At which share of Lu replaced by Zr does the lattice parameter a of LuAu (CsCl type) come to 3.509 Å, within 0.001 Å? Calculations with PBE in GPAW answer this. No values are stored for settings other than 0, 6.25, 12.5 and 25 %.

Starting at 6.25 % gives a value of 3.531 Å.

At this point the value is too high. To find out which way to go, a run at 0 % is added, and it gives 3.538 Å.

Following a straight line through the last two points, the target should be reached near 25.9 %. At 25 %, the closest available setting, the result is 3.509 Å.

Since this lies within the tolerance of the target, no further runs are needed.

Below is a record of each run described so far, listed in the order in which it was carried out.

\begin{tabular}{lr}
\hline
share replaced (\%) & a (Å) \\
\hline
6.25 & 3.531 \\
0 & 3.538 \\
25 & 3.509 \\
\hline
\end{tabular}